## Tuning the band gap of WMo3S8 (P-6m2) by biaxial strain in the (0001) plane

We determine the biaxial strain in the (0001) plane for which the band gap of WMo3S8 (P-6m2) comes to 1.25 eV, within 0.01 eV, by a sequence of calculations with HSE06@PBE in GPAW. The crystal structures had previously been relaxed with PBE+D3(BJ). At settings other than -1, 0, +1 and +2 %, no runs could be done.

The search begins at 0 %, where the result is 1.27 eV. Being too high, the result calls for a change of setting whose direction is not yet known. The run at +2 % gives 1.19 eV. Between 0 % and +2 % the result passes the target. A run at the intermediate setting +1 % gives 1.24 eV. With 1.24 eV at +1 %, the target of 1.25 eV is met.

Each of the runs discussed above appears in the table below, in order of execution.

\begin{tabular}{lr}
\hline
strain (\%) & band gap (eV) \\
\hline
0 & 1.27 \\
2 & 1.19 \\
1 & 1.24 \\
\hline
\end{tabular}